We look for the strain along [11-20] under uniaxial stress that brings the volume per atom of Ta2Al3Co (R-3m) to 14.36 Å³ (tolerance 0.01 Å³), calculating with TM in VASP 6.6.1. Runs are restricted to -0.5, 0, +0.5 and +1 %, and no other settings can be requested.

The first run, at 0 %, gives 14.40 Å³.

Stretching a crystal usually gives it more volume. With the value so far too high, the search continues at −0.5 %, which yields 14.36 Å³.

With this result inside the tolerance, the search is complete.